Which of 10 point defects in crystals that contain yttrium has a maximum gap near the Fermi level of 1.66 eV, within 0.20 eV? We calculated the maximum gap near the Fermi level with PBEsol in VASP, one candidate at a time.

Values of the change in volume per atom from earlier calculations are collected for all candidates in the following table.

| candidate | crystal structure | defect | change in volume (%) |
|---|---|---|---|
| YSc2InN4 | Pmmm | Ga-doped, cell of 32 atoms | −1.556 |
| Y2ScGaN4 | R-3m | 12.5% Ca | −0.060 |
| YAlO3 | R32 | Ca-doped, cell of 40 atoms | −0.194 |
| Y2ScInN4 | R-3m | Ca-doped, cell of 32 atoms | 1.596 |
| YAl7N8 | Cmmm | 12.5% C | 1.853 |
| YSc2GaN4 | Pmmm | O-doped, cell of 32 atoms | −0.272 |
| Y2Si2O7 | C2/m | In-doped, cell of 33 atoms | 4.388 |
| Y2Sc5InN8 | C222 | 20% Ti | −2.510 |
| YSc3AlN5 | Cm | O-doped, cell of 30 atoms | −0.531 |
| YNbO4 | P2/c | Sc-doped, cell of 24 atoms | −2.458 |

Earlier results for point defects in crystals that contain yttrium show that those with a larger change in volume per atom mostly have a larger maximum gap near the Fermi level. This trend was used to guide the choice among the candidates. The calculation for O-doped YSc3AlN5, taken first, gives 0.30 eV. Since the result is too low, Ca-doped Y2ScInN4, whose change in volume per atom is larger at 1.596 %, was calculated next, giving 0.91 eV. Fitting a straight line to the last two points, the target corresponds to a change in volume per atom near 4.211 %. In-doped Y2Si2O7, at 4.388 %, is the nearest candidate left and yields 4.35 eV. A straight line through the two most recent results meets the target at a change in volume per atom near 2.205 %. The nearest remaining candidate, YAl7N8 with 12.5% C with 1.853 %, gives 2.50 eV. With the target set at 1.66 eV, the search did not yield a matching crystal. The rule applied throughout, together with the results obtained, constrains the change in volume per atom of the wanted crystal to lie between 1.596 % and 1.853 %. None of the candidates not yet examined falls in this window, and the best approximation remains Ca-doped Y2ScInN4, with 0.91 eV.